Goal: a substitution energy of 1.014 eV, within 0.070 eV, among 8 silver-doped crystals. Candidates are run singly with PBEsol in VASP 6.6.1. The distance to the site's neighbours of each candidate is known from earlier calculations and is listed below.

```
candidate  crystal structure                                                               defect  mean distance to neighbours (Å)
CuSe2                   Pnnm                                           Ag-doped, cell of 24 atoms                            2.676
MgZn3O4                 P3m1                                           Ag-doped, cell of 32 atoms                            2.182
FeAl2O4               spinel                                           Ag-doped, cell of 28 atoms                            2.124
Ga2CdGeN4                I-4  Ag-doped, +1.5% biaxial strain in the (001) plane, cell of 32 atoms                            2.219
MgIn2                 I4/mmm                                           Ag-doped, cell of 27 atoms                            3.136
In3Au2Pd                Cmmm                                           Ag-doped, cell of 36 atoms                            2.938
FeRh               CsCl type                                           Ag-doped, cell of 32 atoms                            2.613
TiAl3Cu                 P3m1                                           Ag-doped, cell of 30 atoms                            2.735
```

For silver-doped crystals, earlier results link a larger distance to the site's neighbours to a lower substitution energy in most cases. This trend guides which candidate comes next.

Starting with Ag-doped TiAl3Cu, the calculated substitution energy is 0.540 eV.

To raise the value, Ag-doped CuSe2 (distance to the site's neighbours 2.676 Å, so smaller) is tried: 0.300 eV.

The result for Ag-doped CuSe2 moved away from the target, against the rule of thumb. Distance to the site's neighbours is not the only factor. Ag-doped FeRh follows, chosen for its smaller distance to the site's neighbours of 2.613 Å. Result: 1.021 eV.

The result lies within the tolerance, so the search stops at this crystal.